The aim is to locate the pressure for which SbSeS (C2/m) has a volume per atom of 23.20 Å³, accurate to 0.04 Å³, and CP2K 2026.2 calculations at the revPBE+D3(BJ) level serve this purpose. Calculations are available only at 0, 0.5, 1 and 1.5 GPa, so the answer has to be drawn from these settings.

The opening run is made at 0 GPa and returns 23.51 Å³.

The result so far was too high, and since pressure lowers the volume per atom, the next run used 0.5 GPa, which gave 23.22 Å³.

As this result falls within the tolerance around the target of 23.20 Å³, the search stopped at this point.